Question: at which pressure does the minimum direct gap of KLiTa2O6 (R32) reach 3.245 eV, within 0.010 eV? Answered with r2SCAN calculations in the unnamed plane-wave code. The available settings are 0, 2, 4 and 8 GPa, and no runs can be made at other values.

The first run, at 0 GPa, gives 3.047 eV. The first run used a setting at one end of the available range, and its value came out too low. Only settings on one side remain, so the next run uses 2 GPa. It gives 3.107 eV. On a straight line through the last two runs, the target falls at about 6.6 GPa. The run at 8 GPa, closest to that, gives 3.243 eV. That is near enough to 3.245 eV, so the search ends after three runs.